### Finding a crystal with the right band gap among crystals of space group P3m1

We have 13 crystals of space group P3m1 and want the one whose band gap is 2.1 eV, within 0.1 eV. Each candidate gets its own HSEsol calculation in the unnamed code, one after another. The starting point is a set of structures relaxed with PBEsol, a different method from the one behind these results. To guide the choice, this is the mean atomic mass of every candidate, already known:

```
candidate,mean atomic mass (u)
ScGa2InN4,44
NaLiSe2,47
Cd2TeSe,108
MgSiN2,20
ScInN2,47
Al3Sb2As,67
RuWN2,78
TiMo3C2N2,48
AlGaInSb3,96
ScGaN2,36
LaY2ScO6,46
GaBSb2,81
CaCdSnH2,55
```

Earlier results for crystals of space group P3m1 show that a higher mean atomic mass mostly goes with a smaller band gap, and we use that to pick the next candidate.

The first calculation is for MgSiN2, and the result is 2.9 eV. The result is too high, so a crystal with a higher mean atomic mass comes next: ScGaN2, with a mean atomic mass of 36 u. It gives 3.4 eV. For ScGaN2 the rule of thumb fails, and the result drifts away from the target. So the mean atomic mass isn't everything, and we carry on. We're above the target, so we pick TiMo3C2N2, whose mean atomic mass of 48 u is higher. That gives 0.0 eV. A straight line through the last two results puts the target at a mean atomic mass of about 41 u. Among the candidates left, ScGa2InN4 comes nearest with 44 u, and it gives 2.2 eV. So the search stops here, since this crystal is the one we were after, found after four runs.